The lattice parameter a of SrSiO3 (cubic perovskite) should come to 3.6412 Å, within 0.0040 Å. Runs with PET-OMat-S in UPET search for the pressure that gives it. The only available settings are 0, 5, 10 and 15 GPa.

The search starts at 0 GPa, which gives 3.6945 Å. Pressure usually shortens the lattice parameters. With the current value too high, the next setting is 5 GPa, which yields 3.6654 Å. From the last two runs, a straight line points to about 9.2 GPa. Running at the nearest setting, 10 GPa, gives 3.6395 Å. The target, 3.6412 Å, is reached within tolerance, so the search ends here after three runs.

Below are all runs from this page, in the order they were made.

```
pressure (GPa),a (Å)
0,3.6945
5,3.6654
10,3.6395
```